# Searching crystals of space group P-4m2 that contain nitrogen for a chosen elastic constant C13

We have 10 crystals of space group P-4m2 that contain nitrogen and want one with an elastic constant C13 of 76 GPa, within 3 GPa. The elastic constant C13 is calculated for one candidate at a time, with LDA using SIESTA 5.4.2. Each candidate's formation energy has been calculated before, and the values are summarised below.

```
candidate  formation energy (eV/atom)
GaInN2                          -0.61
LiAgSnN2                         0.01
LiAgGeN2                        -0.10
Ni2NCl                          -0.23
Pd2NCl                          -0.17
YGaN2                           -1.29
B2PN                            -0.62
B2AsN                           -0.24
LiAgPbN2                         0.34
Pt2NCl                          -0.01
```

For crystals of space group P-4m2 that contain nitrogen, a higher formation energy has mostly gone together with a lower elastic constant C13 in earlier results. We use this to decide which candidate to try. For the first candidate, B2PN, the elastic constant C13 is 120 GPa. This is above the target. A higher formation energy should help. LiAgSnN2 has a formation energy of 0.01 eV/atom, and its result is 64 GPa. A straight line through the last two results puts the target at a formation energy of about -0.12 eV/atom. Of the remaining candidates, LiAgGeN2 comes nearest, with -0.10 eV/atom, and gives 78 GPa. With this result the search ends: this crystal is the one that was looked for.